**Finding the biaxial strain in the (001) plane for a target minimum direct gap in ZrSn2Pb3O9 (Pmm2)**

We look for the biaxial strain in the (001) plane at which ZrSn2Pb3O9 (Pmm2) has a minimum direct gap of 2.11 eV. A deviation of up to 0.01 eV is accepted. The calculations use PBEsol in the unnamed plane-wave code. The only settings that can be computed are -0.5, 0, +0.5 and +1 %.

At 0 %, the first run gives 2.09 eV. The value so far is too low. The direction of change is not yet known. A run at +1 % is made to find it. It gives 2.03 eV. A linear estimate from the last two runs puts the target near -0.33 %. The closest setting that can be used is -0.5 %. The run there gives 2.11 eV. The result falls inside the tolerance. The search is complete.